### Locating a target density for SrAg5 (P6/mmm) by varying the share of Ag replaced by Au

Calculations with VASP 6.6.1, using PBE, are employed to determine the share of Ag replaced by Au at which the density of SrAg5 (P6/mmm) equals 13.8 g/cm³ to within 0.3 g/cm³. Calculations are, however, available only at 0, 20, 60, 80 and 100 %, so the answer must be drawn from these settings alone.

A first calculation at 20 % produces 8.9 g/cm³. The value falls short of the target. Since one run alone does not reveal the direction of change, a further calculation is performed at 80 %, yielding 12.4 g/cm³.

The direction was correct and the distance insufficient. A run at 100 %, further along, gives 13.6 g/cm³. With the target met to within the tolerance, nothing further is required.